Here it is shown how the pressure can be found at which the volume per atom of BP (zinc blende) equals 10.63 Å³ to within 0.06 Å³. Each run is a calculation with PBE in Quantum ESPRESSO. For this question, the settings at which runs can be carried out are 0, 5, 10 and 20 GPa, and no others.

A value of 11.75 Å³ is found in the first run, which is made at 0 GPa. So far the result is too high. It is known that pressure lowers the volume per atom. Accordingly, 10 GPa is tried next, and 11.11 Å³ is obtained.

If a straight line is drawn through the last two results, the target is reached at about 17.5 GPa. The run is made at the nearest available setting, 20 GPa, and gives 10.61 Å³. The difference from the target, 10.63 Å³, is now within the tolerance, so the search can be ended.